Goal of this workflow: a volume per atom of 13.395 Å³ (within 0.030 Å³) for Ru4Si3Ge (R3), reached by adjusting the biaxial strain in the (11-20) plane. Each run is a PBEsol calculation in the unnamed plane-wave code. Calculations are possible at 0, +1.2, +2.4 and +3.6 %, and at no other settings.

At 0 %, the first calculation comes out at 13.194 Å³. We know that stretching a crystal usually gives it more volume. With the current value too low, the workflow steps to +1.2 % and obtains 13.397 Å³. The result falls within the tolerance, which completes the search.